**AlGaSbAs (R3m): adjusting biaxial strain in the (0001) plane to obtain a required volume per atom**

The volume per atom of AlGaSbAs (R3m) is to be brought to 26.709 Å³, within 0.050 Å³, by adjusting the biaxial strain in the (0001) plane. All runs use PBE+D4 in CP2K. Results can be obtained at 0, +0.8, +1.6 and +2.4 %. Intermediate or additional settings are not available.

The search begins at 0 %, which gives 26.064 Å³. At this stage the result is too low. It is known that stretching a crystal usually gives it more volume. The search therefore moves to +1.6 %, where the value is 26.688 Å³. The value is sufficiently close to the target of 26.709 Å³, and the search is complete after two runs.